## Finding a crystal of a chosen effective hole mass among crystals that contain nitrogen

Target: an effective hole mass of 0.210 mₑ, within 0.020 mₑ, among 13 crystals that contain nitrogen. Each candidate is calculated in turn with r2SCAN in VASP.

Values of band gap from earlier calculations are given for each candidate in the table below.

\begin{tabular}{lr}
\hline
candidate & band gap (eV) \\
\hline
Ca3SbN (Pm-3m) & 0.724 \\
YScAlN3 (Cm) & 0.807 \\
Y7AlN8 (Cm) & 1.553 \\
Ta3N5 (Cmcm) & 1.581 \\
Sc5BN6 (R32) & 2.038 \\
In5B2N7 (R3m) & 0.367 \\
Si2GeN4 (Imma) & 2.455 \\
NaAsNCl (R3m) & 1.345 \\
Si3Ge3N8 (R-3m) & 3.131 \\
AlGa5N6 (R3) & 2.715 \\
ScAl3Ga4N8 (Pm) & 3.197 \\
Hf3Ti3N4O6 (Cm) & 2.275 \\
Ta3N5 (Imm2) & 1.713 \\
\hline
\end{tabular}

Earlier results for crystals that contain nitrogen show that those with a larger band gap mostly have a larger effective hole mass. This was used to guide the choice. The search starts with YScAlN3, for which an effective hole mass of 0.439 mₑ is obtained. To bring the result down, In5B2N7 is calculated next, with a smaller band gap of 0.367 eV. It gives 0.195 mₑ. The crystal sought has been found.